The question is which of 11 crystals of four elements has a mean nearest-neighbour distance of 2.737 Å, within 0.030 Å. The mean nearest-neighbour distance is calculated with PET-OMat-S in UPET, one candidate at a time. The table lists the known mean atomic mass for each candidate.

| candidate | structure | mean atomic mass (u) |
|---|---|---|
| MnFeCo3Pd3 | P4mm | 75.9 |
| Cd5Te3SeS | Pm | 105.6 |
| ZnCuSeS | P3m1 | 60.0 |
| Mg2GeSnN4 | Pc | 37.0 |
| LiGa2CuTe4 | I-42m | 90.0 |
| TaCoRhIr | Pmmm | 133.8 |
| Mn3Fe6SiGe2 | Immm | 56.1 |
| NbCr4MoC6 | P-6m2 | 39.1 |
| CrFeCu4Ge2 | R-3m | 63.4 |
| Li2NbBiO6 | Amm2 | 41.2 |
| Ti2V2Si3Ge | Pmmm | 44.3 |

Earlier results for crystals of four elements show that those with a higher mean atomic mass mostly have a larger mean nearest-neighbour distance, which helps guide the choice. First up is Mn3Fe6SiGe2, which gives 2.425 Å. That is too low, so a crystal with a higher mean atomic mass comes next: LiGa2CuTe4, whose mean atomic mass is 90.0 u. It gives 2.628 Å. From a linear estimate, the target should be near a mean atomic mass of 108.2 u. Among the remaining crystals, Cd5Te3SeS (105.6 u) is closest and gives 2.722 Å. Close enough: this is the crystal that was wanted.